In this exercise we ask at which strain along [110] under uniaxial stress the band gap of SiO2 (rutile) reaches 7.62 eV, within 0.02 eV. We answer the question with HSE06@PBE calculations in GPAW. The structures entering these calculations come from an earlier relaxation with LDA. For this task, the runs have been set up at -2, -1, 0, +1 and +2 % and at no other settings.

We begin with a run at 0 %, which gives 7.85 eV.

Because the result is too high and a single run says nothing about the direction, we add a run at -1 %. The result is 7.94 eV.

The linear estimate based on the last two runs is about +2.6 %. Since +2 % is the nearest setting we have, we run there and find 7.63 eV.

At +2 % the result of 7.63 eV lies within the tolerance, and after three runs the search is complete.